The 12 crystals that contain cobalt are searched for a mean nearest-neighbour distance of 2.316 Å, within 0.030 Å, by calculating one candidate at a time with r2SCAN in GPAW.

The table gives the mean atomic mass, already known, for every candidate.

```
candidate   structure  mean atomic mass (u)
Hf2CoPd       Heusler                130.58
ZrCo2Si2       I4/mmm                 53.05
Co3InN          Pm-3m                 61.13
Al2CoAg       Heusler                 55.19
CoF2         P4_2/mnm                 32.31
Ca2CoWO6        Fm-3m                 41.89
Co4SiGe3           R3                 60.21
CoPd3Si3Ge         Pm                 66.88
NbCo4W          P-6m2                 85.41
ZrCoRuSi2       I-4m2                 61.48
LaFeCo           Imma                 84.56
CoNi2PdSi8         Cm                 42.28
```

For crystals that contain cobalt, earlier results link a higher mean atomic mass mostly to a larger mean nearest-neighbour distance. The search uses this to choose candidates.

1. The search starts with Hf2CoPd, whose mean nearest-neighbour distance comes out as 2.815 Å.
2. To bring the value down, LaFeCo with a lower mean atomic mass (84.56 u) is calculated next: 2.742 Å.
3. Since the value is too high, the search moves to a lower mean atomic mass: Ca2CoWO6 (41.89 u), giving 2.082 Å.
4. A linear estimate from the last two results places the target near a mean atomic mass of 57.02 u. The closest remaining candidate is Al2CoAg, at 55.19 u, giving 2.607 Å.
5. The last two results, joined by a straight line, reach the target at a mean atomic mass of about 47.82 u. Of the remaining crystals, ZrCo2Si2 with 53.05 u is closest. It gives 2.363 Å.
6. The result is too high, so CoNi2PdSi8 follows, with a lower mean atomic mass of 42.28 u. It yields 2.324 Å.

The result is within the tolerance, and this crystal is the one sought.